Task: among 11 crystals that contain indium, find one with a formation energy of -0.403 eV/atom, within 0.060 eV/atom. I compute one candidate at a time, using WC in Quantum ESPRESSO. I start from the volumes per atom calculated earlier for each candidate.

| candidate | volume per atom (Å³) |
|---|---|
| In2Pt (antifluorite) | 21.74 |
| AlGa2InAs2N2 (P3m1) | 17.66 |
| KGaIn2 (F-43m) | 25.54 |
| AlInBiP (P3m1) | 28.42 |
| AlInPt6 (P4/mmm) | 15.33 |
| InAgI2 (I4/mcm) | 31.26 |
| Li2InPd (F-43m) | 15.79 |
| AlInO3 (R-3) | 10.55 |
| Ga2InSbAs2 (P3m1) | 26.52 |
| ZnIn4CdO8 (F-43m) | 13.28 |
| La3InO (Pm-3m) | 25.23 |

I rely on a trend seen in earlier results for crystals that contain indium: a larger volume per atom usually means a higher formation energy. The first calculation, for In2Pt, gives -0.475 eV/atom. That is below the target. Next is La3InO, with a larger volume per atom of 25.23 Å³. Result: -1.482 eV/atom. The rule of thumb fails for La3InO: its result moved away from the target. The volume per atom alone is not enough. I continue. A crystal with a larger volume per atom is required, as the last value is too low. InAgI2, whose volume per atom is 31.26 Å³, yields -0.443 eV/atom. So this is the one, and I stop here.